## Choice of the pressure for a given lattice parameter c of Y3CF5 (P-62m)

We search for the pressure that brings the lattice parameter c of Y3CF5 (P-62m) to 3.436 Å ± 0.005 Å. All runs use r2SCAN in VASP. Only the settings 0, 2, 4 and 6 GPa can be used.

First run: 0 GPa, giving 3.503 Å. The value so far is too high. Since pressure usually shortens the lattice parameters, the next setting is 4 GPa. It gives 3.433 Å. This value is within the tolerance of the target. The search took two runs in total. An interpolation between runs puts the exact value of 3.436 Å at about 3.83 GPa.